Finding the pressure that gives SrZrFe4 (F-43m) a chosen lattice parameter a

This section finds the pressure at which SrZrFe4 (F-43m) has a lattice parameter a of 7.1409 Å, within 0.0200 Å. The runs use MACE-MPA-0 in MACE 0.3.16. Runs are available only at 0, 4, 8, 12 and 16 GPa.

Starting at 0 GPa, the value is 7.3138 Å.

The next run uses 8 GPa and gives 7.1378 Å. This choice follows from the last result, which was too high, and from the fact that pressure usually shortens the lattice parameters.

That is within the tolerance, so no further run is needed.

By interpolation between the runs, 7.1409 Å itself would lie at about 7.86 GPa.